The biaxial strain in the (001) plane is varied until the Fermi velocity of Cu2AgSn (Heusler) lies within 0.1 ×10⁵ m/s of 11.6 ×10⁵ m/s. The Fermi velocity is obtained with PBEsol in FLEUR. The crystal structures had been relaxed beforehand with a different method, r2SCAN. Only the settings 0, +0.75, +1.5 and +2.25 % are available for calculation.

At 0 %, the first run yields 12.1 ×10⁵ m/s. A value that is too high at the end of the range leaves only one direction open. This was the case for the first run. The next run used +0.75 %. The calculation gave 12.0 ×10⁵ m/s. The last step went the right way but not far enough. The next run, further on at +1.5 %, gives 11.8 ×10⁵ m/s. The last two runs, joined by a straight line, point to about +2.25 %. The closest available setting, +2.25 %, gives 11.6 ×10⁵ m/s. This is within the tolerance. The search is complete.